At which biaxial strain in the (100) plane does PtSn2SeS5 (Cm) reach a band gap of 1.487 eV, within 0.005 eV? This is determined by calculations with HSE06@PBE in GPAW. Structure relaxation was carried out with PBE+D3(BJ) prior to the calculations reported here. No runs are provided outside the set 0, +1, +2 and +3 %.

The search starts at +1 %, which gives 1.457 eV. Below target, direction unknown. Next run at +3 %: 1.508 eV.

A straight line through the last two runs reaches the target at about +2.2 %. The nearest available setting is +2 %, which gives 1.489 eV. This is within the tolerance, and the search ends.

For reference, the complete list of runs follows, ordered by time of execution.

\begin{tabular}{lr}
\hline
strain (\%) & band gap (eV) \\
\hline
1 & 1.457 \\
3 & 1.508 \\
2 & 1.489 \\
\hline
\end{tabular}